Among 12 crystals of space group R-3m that contain arsenic, a crystal with a density of 4.901 g/cm³, to within 0.200 g/cm³, was sought. Candidates were calculated one after another with PBE, using GPAW. The table below gives the known mean atomic mass of each candidate.

| candidate | mean atomic mass (u) |
|---|---|
| K4CdAs2 | 59.8 |
| CaZrAs2 | 70.3 |
| HgAsSe2 | 108.4 |
| K4HgAs2 | 72.4 |
| GaInAs2 | 83.6 |
| In2AsP | 83.9 |
| NaSn2As2 | 82.1 |
| K4ZnAs2 | 53.1 |
| MgSiAs2 | 50.6 |
| AlAs | 51.0 |
| CoAgAs4 | 77.7 |
| Cd2AsCl | 83.8 |

The choice of candidates was guided by earlier results for crystals of space group R-3m that contain arsenic, in which the density was mostly higher where the mean atomic mass was higher.

HgAsSe2 was calculated first, and its density was found to be 7.574 g/cm³. To lower the result, a candidate with a lower mean atomic mass was selected, namely NaSn2As2 (82.1 u). It gave 5.104 g/cm³. By a linear estimate from the two latest results, the target corresponds to a mean atomic mass of about 79.9 u. The closest remaining candidate, CoAgAs4 at 77.7 u, yielded 6.928 g/cm³. Contrary to the rule of thumb, the calculation for CoAgAs4 led away from the target. The mean atomic mass was therefore not a complete guide. To lower the result, a candidate with a lower mean atomic mass was selected, namely K4CdAs2 (59.8 u). It gave 2.516 g/cm³. A straight line through the last two results put the target at a mean atomic mass of about 69.5 u. Of the candidates left, CaZrAs2 came nearest, at 70.3 u, and it gave 5.033 g/cm³. This crystal matched the target of 4.901 g/cm³, and the search ended after five runs.